Dependence of the density of Si (R-3) on biaxial strain in the (0001) plane

The biaxial strain in the (0001) plane at which the density of Si (R-3) reaches 2.59 g/cm³, within 0.01 g/cm³, is sought by calculations with r2SCAN in GPAW. Calculations can be carried out at -2, -1, 0, +1 and +2 % and at no other settings.

The initial calculation is performed at 0 % and yields 2.56 g/cm³. Because stretching a crystal usually lowers its density, and the value so far is too low, the search was moved to −1 %. A value of 2.59 g/cm³ was found. The target of 2.59 g/cm³ is thereby met within the tolerance. No further runs are needed.